### Screening films that contain molybdenum for density of states near the Fermi level

The task is to find a crystal with a density of states near the Fermi level of 0.588 states/eV per atom, within 0.020 states/eV per atom, among 9 films that contain molybdenum. The density of states near the Fermi level of each candidate is computed separately with r2SCAN in GPAW. The table lists the mean nearest-neighbour distance of every candidate, taken from earlier calculations.

| candidate | crystal structure | film | mean nearest-neighbour distance (Å) |
|---|---|---|---|
| WMo(010) | Cmme | 4.5 Å | 2.578 |
| MoB2(11-20) | P6/mmm | 6.0 Å | 1.931 |
| WMo2(0001) | CdI2 type | 8.2 Å | 2.580 |
| TiMo(010) | Cmmm | 4.6 Å | 2.638 |
| MoP(11-20) | WC type | 6.4 Å | 2.404 |
| MoSiGe(010) | Fdd2 | 4.4 Å | 2.507 |
| Mo2Si3Ge(010) | Amm2 | 4.6 Å | 2.516 |
| AlMoB(001) | Cmcm | 7.7 Å | 2.146 |
| MoB(001) | Cmcm | 10.7 Å | 2.048 |

Among films that contain molybdenum, a larger mean nearest-neighbour distance mostly goes with a higher density of states near the Fermi level, according to earlier results. The search uses this rule.

The first run concerns WMo(010) and gives 0.960 states/eV per atom.

The result exceeds the target. We therefore choose MoB(001), whose mean nearest-neighbour distance is smaller (2.048 Å), and obtain 0.593 states/eV per atom.

The condition is satisfied, and the search is complete after two runs.